Calculations with PBEsol in VASP, one candidate at a time, are to find which of 11 crystals of space group P4/nmm that contain arsenic has a Grüneisen parameter of 1.82 within 0.02.

For each candidate the shear modulus is known from earlier calculations and appears in the following table.

| candidate | shear modulus (GPa) |
|---|---|
| NaFeAs | 34.8 |
| ScCuAs2 | 56.1 |
| CaZnAsF | 33.4 |
| YCuAs2 | 57.9 |
| MoSiAs | 89.6 |
| NaMgAs | 21.2 |
| SrZnAsF | 33.2 |
| KCdAs | 17.3 |
| LiBeAs | 36.8 |
| TaSiAs | 110.7 |
| NaZnAs | 23.6 |

For crystals of space group P4/nmm that contain arsenic, earlier results show that a higher shear modulus mostly goes with a larger Grüneisen parameter, and this guides the choice.

1. The first candidate is CaZnAsF, with a Grüneisen parameter of 1.47.
2. This result is too low, so a crystal with a higher shear modulus is taken next: YCuAs2, with a shear modulus of 57.9 GPa. It gives 1.86.
3. A straight line through the last two results puts the target at a shear modulus of about 55.4 GPa. Of the crystals left, ScCuAs2 comes nearest, at 56.1 GPa, and gives 1.83.

This crystal is therefore the one sought, found after three runs.